Searching crystals that contain iron for a target volume per atom

Using VASP with PBE, we calculate the volume per atom of 10 crystals that contain iron one at a time, until one reaches 11.3 Å³ within 0.2 Å³. Known values of mean atomic mass for all candidates:

```
candidate     structure  mean atomic mass (u)
Fe2Pd3           I4/mmm                 86.19
FeCoNi9Pt          P3m1                 69.84
Fe3CoB4              Pm                 33.71
PrFeNi3B         P6/mmm                 63.94
Sr3FeWO7           I4mm                 51.21
HfNb2Al6Fe2        Pmmn                 57.99
Fe8Co3Si5         Pm-3m                 47.75
GaFeSb2O6            R3                 46.51
GaInFe2O6         P-3m1                 39.22
Li8Fe3Pt3Si2        R32                 54.03
```

The choice is guided by earlier results for crystals that contain iron: where the mean atomic mass is higher, the volume per atom is mostly larger as well. We start with HfNb2Al6Fe2, which gives 15.6 Å³. With the result too high, we turn to Fe3CoB4, which has a lower mean atomic mass (33.71 u). Result: 7.9 Å³. The linear estimate from the last two results is a mean atomic mass of about 44.43 u. GaFeSb2O6, with 46.51 u, is nearest among those left and gives 13.4 Å³. A straight line through the last two results puts the target at a mean atomic mass of about 41.62 u. Of the candidates left, GaInFe2O6 comes nearest with 39.22 u, and it gives 11.4 Å³. This crystal is the one sought, so the search ends after four runs.